Exercise: at which pressure does the density of BeS (zinc blende) reach 2.499 g/cm³, within 0.010 g/cm³? We answer this with PBE+D4 calculations in VASP. Consider only 0, 3, 6 and 9 GPa, since runs at any other setting are not possible here.

We begin at 0 GPa and obtain 2.424 g/cm³. With the value too low, the next setting is chosen on the side indicated by the fact that pressure raises the density. This is 3 GPa, and the result is 2.495 g/cm³. The value is accepted. In total, two runs were made.